For CoSbS (P2_13), we look for the biaxial strain in the (001) plane that gives a volume per atom of 15.502 Å³, accepting a deviation of 0.030 Å³. The runs are done with GPAW 26.7.0 at the PBEsol level. The runs can only be carried out at the following settings: -2.4, -1.6, -0.8 and 0 %.

Run 1 is made at −2.4 %. Result: 15.295 Å³. Known from physics: stretching a crystal usually gives it more volume. With the current value too low, the search moves to −1.6 % and obtains 15.492 Å³. With this, the target of 15.502 Å³ is met within the tolerance, and the search stops.